### Strain along [100] under uniaxial stress as a control on the maximum zone-centre phonon frequency without LO shift of SiGeO4 (Cmmm)

This search targets a maximum zone-centre phonon frequency without LO shift of 831.92 cm⁻¹, within 2.00 cm⁻¹, for SiGeO4 (Cmmm). The variable is the strain along [100] under uniaxial stress, and PBE calculations in VASP supply each value. Only the settings -2, -1, 0, +1 and +2 % enter the calculations, so the answer must come from among them.

Starting at −1 %, we find 855.50 cm⁻¹.

We need a second point to find the direction, as the result is too high. At −2 %, the calculation yields 867.89 cm⁻¹.

A straight line through the last two runs reaches the target at about +0.9 %. The nearest available setting is +1 %, and it gives 837.76 cm⁻¹.

The linear estimate from the last two runs points to about +1.6 %. We run the nearest available setting, +2 %, and obtain 831.68 cm⁻¹.

With this result inside the tolerance, the search concludes.